Calculations with PBE0@PBE in GPAW are used to find which of 11 crystals that contain germanium reaches a minimum direct gap of 1.7 eV, within 0.2 eV. We go through the candidates one by one. Before these calculations, each structure had been relaxed with PBEsol. The mean atomic mass of every candidate is known beforehand and is shown below.

| candidate | structure | mean atomic mass (u) |
|---|---|---|
| SiGe5 | P2_1 | 65 |
| SiGe | P-3m1 | 50 |
| SiGe3O8 | C2/m | 31 |
| SiGeO4 | Cmmm | 27 |
| Ge5PbC6 | P3m1 | 54 |
| SiGe2SnO8 | Immm | 35 |
| Hf3GeO8 | C2/m | 61 |
| SiGePbN4 | Pm | 52 |
| In2Ge2O7 | C2/m | 44 |
| Si3GeO8 | Cmmm | 24 |
| Ge2SnTe2Se | P3m1 | 100 |

For crystals that contain germanium, earlier results suggest a pattern. Where the mean atomic mass is higher, the minimum direct gap is mostly smaller. We let this guide the search.

The first candidate is SiGeO4, which gives 5.8 eV. Too high. To bring the value down, we move to a higher mean atomic mass. The next candidate is SiGe5 with 65 u, and it gives 1.8 eV. This is within the tolerance of the target, so this crystal is the one we were looking for.